## Tuning the mean nearest-neighbour distance of GaIn2N3 (P-3m1) through the biaxial strain in the (0001) plane

Using Quantum ESPRESSO at the PBEsol level, I search for the biaxial strain in the (0001) plane that brings the mean nearest-neighbour distance of GaIn2N3 (P-3m1) to 2.2078 Å, with a tolerance of 0.0020 Å. I could only run calculations at -2, -1, 0, +1 and +2 %, so the answer is restricted to these settings.

A first calculation at +1 % results in 2.2433 Å.

At this point my result was too high. It is known that stretching a crystal usually moves its atoms apart, so the next setting I chose was -1 %, and it yielded 2.2194 Å.

A straight line through the last two runs reaches the target at about -2.0 %. The nearest available setting is -2 %, which gives 2.2078 Å.

This matches the target of 2.2078 Å within the tolerance, so I stopped the search after three runs.